Goal: find the share of In replaced by Ga at which AlIn2As2P (Imm2) has a lattice parameter a of 6.96 Å, within 0.02 Å. We use PET-MAD-S 1.6 calculations in UPET. The data set covers 0, 25, 50, 75 and 100 % and no other settings.

The first run, at 100 %, gives 6.86 Å. The first result, from an end setting, was too low. Settings on one side are all that is left. We try 75 % next. The result is 6.95 Å. That is within the tolerance. In total the search took two runs.